Which of 9 crystals that contain tin has a volume per atom of 26.1 Å³, within 0.6 Å³? To find out, the volume per atom was calculated for one candidate after another with PBE in GPAW 26.7.0. For each candidate, the known mean atomic mass is shown in the table below.

| candidate | structure | mean atomic mass (u) |
|---|---|---|
| VSnPbC | P3m1 | 97 |
| Cd2SnTe3 | I4/mmm | 121 |
| VSnO4 | I4_1md | 39 |
| Ge3Sn5Pb2 | Cm | 123 |
| ZnSnSbP | Pmm2 | 84 |
| CdSnS2 | P4/mmm | 74 |
| Ge3Sn2Te5 | C2/m | 109 |
| Sr2HfSnO6 | P4/mmm | 57 |
| SnO2 | P6_222 | 50 |

The choice of candidates was guided by earlier results for crystals that contain tin, in which a higher mean atomic mass is mostly accompanied by a larger volume per atom. The first candidate is Ge3Sn5Pb2, and its volume per atom comes out as 33.7 Å³. As this is too high, a crystal with a lower mean atomic mass was needed, and ZnSnSbP, at 84 u, gives 27.6 Å³. The last two results give a linear estimate of about 74 u for the mean atomic mass. Among those left, CdSnS2 comes nearest at 74 u, and its result is 22.7 Å³. The search therefore ended without a match. On the basis of the results so far and the rule guiding the search, the crystal being sought should have a mean atomic mass between 74 u and 84 u, yet none of the untried candidates falls within that range. The closest result was that of ZnSnSbP, at 27.6 Å³.